The goal is a maximum zone-centre phonon frequency without LO shift of 255 cm⁻¹ for MgHgTe2 (I-42d), within 1 cm⁻¹, by adjusting the pressure. The runs below were done with r2SCAN in the unnamed plane-wave code. Runs can be set up at 0, 1, 2 and 3 GPa, but not at any setting other than these.

I started at 3 GPa, which gives 284 cm⁻¹. At an end of the range, the first value was too high. There is nothing further out to try, so the search steps inward to 1 GPa, where the value is 265 cm⁻¹. The linear estimate from the last two runs is about −0.1 GPa. The nearest setting I can use is 0 GPa, and it gives 255 cm⁻¹. This result is close enough to 255 cm⁻¹, and the search ends after three runs.

The full list of runs, in the order they were carried out, is below.

| pressure (GPa) | max. phonon at Γ, no LO shift (cm⁻¹) |
|---|---|
| 3 | 284 |
| 1 | 265 |
| 0 | 255 |